### Which of the crystals of space group P4/mmm that contain antimony has the density we want

The goal: among 12 crystals of space group P4/mmm that contain antimony, find a density of 4.6 g/cm³. Within 0.2 g/cm³ is fine. The density comes from PET-MAD-S 1.6, run in UPET 0.3.1, candidate by candidate. The table lists the mean atomic mass for each candidate. We have those numbers already.

| candidate | mean atomic mass (u) |
|---|---|
| GaPb2SbO6 | 70.19 |
| Li3Sb | 35.65 |
| SrHfBi2Sb4 | 146.39 |
| Ba2SbI | 130.83 |
| Cd2SbI | 118.37 |
| Ba2InSbO6 | 60.72 |
| Pb2SbI | 165.76 |
| Al2SbP | 51.67 |
| LiSb | 64.35 |
| Al2SbAs | 62.66 |
| ScSb2S4I | 67.95 |
| NaSb | 72.38 |

Earlier results on crystals of space group P4/mmm that contain antimony tell us something. Mean atomic masses and densities mostly rise together there. A higher mean atomic mass points to a higher density. That guides the search.

For Pb2SbI, the density is 7.8 g/cm³. That's our starting point. Too high. So next we want a lower mean atomic mass. That's NaSb, at 72.38 u. It gives 4.7 g/cm³. That matches 4.6 g/cm³. This is the one. It took two runs.